Locating a crystal with a chosen transverse speed of sound among crystals that contain silver

Using MACE-MPA-0 in MACE, we went through 13 crystals that contain silver one candidate at a time, looking for one with a transverse speed of sound of 3.0 km/s, within 0.1 km/s.

Earlier calculations give the volume per atom for every candidate, as summarised in the following table.

| candidate | structure | volume per atom (Å³) |
|---|---|---|
| AlAgSnTe4 | I-4 | 34.74 |
| NaAgGeS3 | P2_1 | 24.62 |
| CuAgO | Cmme | 15.77 |
| Al3Ag | Cu3Au type | 16.68 |
| AgBO2 | I-42d | 9.53 |
| La2Al4Ni3Ag3 | Amm2 | 18.31 |
| AlInAg2Te4 | P222_1 | 33.37 |
| Al5InAg6O12 | P-31m | 12.08 |
| CoNi3Ag4 | R3m | 14.57 |
| Al3Cu4AgPt2 | Cm | 15.09 |
| InAg5 | P-62m | 18.68 |
| Al12Ag3Au | Im-3m | 16.57 |
| Co10AgPd3 | Pm | 12.58 |

Earlier work on crystals that contain silver shows that their volume per atom and transverse speed of sound mostly move in opposite directions: a larger volume per atom tends to mean a lower transverse speed of sound. This informs our choice.

For La2Al4Ni3Ag3, the first candidate, we obtain 2.4 km/s.

The value lies below the target, so we move to Co10AgPd3, whose smaller volume per atom of 12.58 Å³ should help. It gives 3.0 km/s.

This is close enough to 3.0 km/s to satisfy the tolerance, and we take this crystal as the result.